### Finding the biaxial strain in the (110) plane that gives HfRu (CsCl type) its wanted mean nearest-neighbour distance

This search asks at which biaxial strain in the (110) plane HfRu (CsCl type) reaches a mean nearest-neighbour distance of 2.751 Å, within 0.004 Å. The unnamed code with PBEsol supplies the values. The available runs use -3, -2, -1 and 0 %, and nothing lies in between.

At 0 %, the first calculation yields 2.780 Å. At this point the value is too high. The next run uses -2 %, because stretching a crystal usually moves its atoms apart, and it gives 2.724 Å.

Drawing a straight line through the last two results, we expect the target at about -1.0 %. The closest setting we can use is -1 %, which yields 2.752 Å. This meets the target of 2.751 Å within the tolerance, after three runs in total.